The question is which of 12 crystals of space group I-42m that contain arsenic has a lattice parameter a of 5.64 Å, within 0.02 Å. The lattice parameter a is calculated for one candidate at a time with r2SCAN in the unnamed plane-wave code. The mean atomic mass is already known for each candidate and is listed in the following table.

\begin{tabular}{lr}
\hline
candidate & mean atomic mass (u) \\
\hline
BeAl2SiAs4 & 48.8 \\
Cu2AgAsSe4 & 78.2 \\
ZnAl2SiAs4 & 55.9 \\
ZnGa2SiAs4 & 66.6 \\
KNa2AsO4 & 28.0 \\
KAg2AsO4 & 49.2 \\
In4SbAsP2 & 89.7 \\
Al4SbAsP2 & 45.8 \\
Cu3AsS4 & 49.2 \\
In2SbAs & 106.6 \\
Al3InAs4 & 61.9 \\
Ga4SbAsP2 & 67.2 \\
\hline
\end{tabular}

Earlier results for crystals of space group I-42m that contain arsenic show that those with a higher mean atomic mass mostly have a larger lattice parameter a. This guides the choice of candidates.

1. For Cu2AgAsSe4, the first candidate, the result is 5.80 Å.
2. As the value is too high, a candidate with a lower mean atomic mass is selected, namely ZnGa2SiAs4, with 66.6 u. Its result is 5.64 Å.

With this result inside the tolerance, the search identifies this crystal as the one sought.